It was to be determined at which uniaxial strain along z the energy above the undeformed crystal of ZnS (wurtzite) comes to 1.4 meV/atom within 0.4 meV/atom. Calculations were performed with the unnamed plane-wave code at the PBE level. Calculations can be performed only at the following settings: +0.6, +1.2, +1.8, +2.4 and +3 %.

A first calculation was made at +3 %, yielding 7.4 meV/atom. A value that is too high has been obtained up to this point. Since the energy rises as the crystal is deformed further, the setting +2.4 % is selected next, and the result is 4.7 meV/atom.

As the last step fell short in the correct direction, the next run was performed at +1.2 %. It gave 1.2 meV/atom. The target of 1.4 meV/atom is thus met within the tolerance, and the search is ended after three runs.